**Locating the shear strain between [001] and [100] at which ZrVSi (P4/nmm) attains a target mean nearest-neighbour distance**

The aim is to find the shear strain between [001] and [100] that brings the mean nearest-neighbour distance of ZrVSi (P4/nmm) to 2.585 Å with a tolerance of 0.002 Å. Calculations are carried out at the PBE level in VASP 6.6.1. No settings other than 0, +1.5, +3 and +4.5 % were included in the calculations.

The first calculation, at 0 %, gives 2.618 Å. With the extreme setting yielding an excessive value in the first run, the remaining candidates all lie on a single side. The subsequent calculation at +3 % returns 2.597 Å. From a linear estimate through the last two points, the target should lie at roughly +4.7 %. At +4.5 %, the closest available setting, we obtain 2.586 Å. Agreement with 2.585 Å is thus achieved within the tolerance, concluding the search after three runs.